Search among 11 crystals of three elements for a volume per atom of 11.5 Å³, within 0.4 Å³. Each candidate is calculated separately with r2SCAN, using GPAW.

For each candidate, the mean atomic mass is already available:

| candidate | mean atomic mass (u) |
|---|---|
| BaRuO3 (cubic perovskite) | 57 |
| Sc2TeO2 (I4/mmm) | 50 |
| TiSiGe (Fdd2) | 50 |
| Hg5Te4Se (Imm2) | 159 |
| CuBiO2 (Immm) | 76 |
| TiV3W8 (P-4m2) | 139 |
| Li2InCu (F-43m) | 48 |
| Ga3AsP2 (Imm2) | 58 |
| GeSiC2 (Pmm2) | 31 |
| Li2ZnGe (F-43m) | 38 |
| ScNbO4 (P2/c) | 34 |

The choice is guided by earlier results for crystals of three elements: in these, a higher mean atomic mass mostly comes with a larger volume per atom.

The first candidate is TiV3W8. Its volume per atom comes out at 16.7 Å³. Too high. Next is a crystal with a lower mean atomic mass, namely CuBiO2 (76 u), which gives 16.5 Å³. The value is above the target. The next candidate, Li2ZnGe, has a lower mean atomic mass of 38 u and yields 14.3 Å³. The last result is too high, so the next candidate has a lower mean atomic mass: GeSiC2, with 31 u. It gives 11.7 Å³. This is the crystal that was looked for. The search took four runs.